### Control of the share of Hf replaced by Zr to set the volume per atom of HfO2 (Pca2_1)

Objective: the share of Hf replaced by Zr at which HfO2 (Pca2_1) has a volume per atom of 11.176 Å³, to within 0.010 Å³. Method: PBEsol as implemented in the unnamed code. Calculations are available only at the following settings: 0, 25, 50, 75 and 100 %.

The first run, at 25 %, gives 11.071 Å³. The result is below the target. A single run does not indicate the direction, so 0 % is tested next, giving 11.020 Å³. A straight line through the last two runs reaches the target at about 76 %. The nearest available setting, 75 %, gives 11.169 Å³. This meets the target of 11.176 Å³ within tolerance, and the search stops.

The runs, in chronological order, are summarized in the following table.

```
share replaced (%)  volume per atom (Å³)
25                                11.071
0                                 11.020
75                                11.169
```